For TaNbN2 (C2), the strain along [100] under uniaxial stress required for a minimum direct gap of 0.462 eV within 0.020 eV is located by successive PBE runs in GPAW 26.7.0. Calculations are available only at the following settings: -3.6, -2.4, -1.2 and 0 %.

The search starts at -2.4 %, giving 0.414 eV. The result is below the target. A single run does not indicate the direction, so 0 % is tested next, giving 0.559 eV.

Taking the last two results as linear gives about -1.6 % for the target. The nearest available setting is -1.2 %, with 0.490 eV. The target of 0.462 eV falls between the results of the adjacent settings -2.4 % and -1.2 %, and neither result lies within the tolerance, so no setting qualifies. The best available is -1.2 %, giving 0.490 eV. Interpolating linearly gives an estimate of about -1.6 %.

For reference, the full set of runs is tabulated below in order of execution.

| strain (%) | minimum direct gap (eV) |
|---|---|
| -2.4 | 0.414 |
| 0 | 0.559 |
| -1.2 | 0.490 |